A search among crystals of four elements for a specified volume per atom

Among 14 crystals of four elements, a crystal with a volume per atom of 18.8 Å³, within 0.4 Å³, is sought. The candidates are calculated individually with PBE+U in VASP.

The mean atomic mass of each candidate is already known and is listed below.

<table>
<tr><th>candidate</th><th>mean atomic mass (u)</th></tr>
<tr><td>Li2Fe3MoO8 (Cmc2_1)</td><td>29.0</td></tr>
<tr><td>Cs2MnW3O12 (R-3m)</td><td>59.1</td></tr>
<tr><td>NaNiGeO4 (P2_12_12_1)</td><td>31.2</td></tr>
<tr><td>Li3Mn2FeO6 (C2/m)</td><td>23.5</td></tr>
<tr><td>Sr5V2CrO10 (Cm)</td><td>41.8</td></tr>
<tr><td>Li4MnRuO6 (C2)</td><td>23.3</td></tr>
<tr><td>NaCo2BiO6 (P4mm)</td><td>44.6</td></tr>
<tr><td>Gd3Pd2Pt5As4 (C2/m)</td><td>140.0</td></tr>
<tr><td>CsVGeO4 (Pnma)</td><td>45.8</td></tr>
<tr><td>CaMn4Cu3O12 (Im-3)</td><td>32.1</td></tr>
<tr><td>CaV3Rh4O12 (Im-3)</td><td>39.8</td></tr>
<tr><td>VZnCuO4 (P4_122)</td><td>34.8</td></tr>
<tr><td>Cs2KCoO3 (P2_1/c)</td><td>58.8</td></tr>
<tr><td>Eu2Fe12As4P3 (P-6)</td><td>65.1</td></tr>
</table>

Among crystals of four elements, a higher mean atomic mass has in earlier results mostly gone together with a larger volume per atom. The search makes use of this tendency.

1. For the first candidate, CaV3Rh4O12, the volume per atom comes out as 11.0 Å³.
2. Being too low, the last result points to a higher mean atomic mass. Eu2Fe12As4P3, with 65.1 u, is calculated next and gives 13.6 Å³.
3. The result is too low, so a crystal with a higher mean atomic mass is taken next: Gd3Pd2Pt5As4, with a mean atomic mass of 140.0 u. It gives 18.7 Å³.

This is the crystal that was sought, and the search ends here.